The aim is to find the biaxial strain in the (001) plane at which FeCo (CsCl type) has a strain normal to the plane of −2.20 %, to within 0.20 %. Runs are made with PBE in SIESTA. The calculations are limited to -2, -1, +1 and +2 %, and no other settings are possible.

At +1 % the result is −1.16 %.

Current value: too high. Because a crystal that is stretched in a plane usually gets thinner across it, the search moves toward +2 %. Result: −2.29 %.

Since this lies within the tolerance, the setting is accepted and the search ends.